At which biaxial strain in the (0001) plane does the Fermi velocity of NiCu (R-3m) reach 3.65 ×10⁵ m/s, within 0.02 ×10⁵ m/s? I answer this with PBEsol calculations in VASP. My calculations cover -2, -1, 0, +1 and +2 % and nothing else.

At +1 %, the first result is 3.43 ×10⁵ m/s.

As the value is too low and one run leaves the direction open, my second run is at +2 %, with 3.32 ×10⁵ m/s.

The last two runs, joined by a straight line, point to about −1.0 %. I take −1 % as the nearest setting and obtain 3.65 ×10⁵ m/s.

This falls within the tolerance, so I ended the search.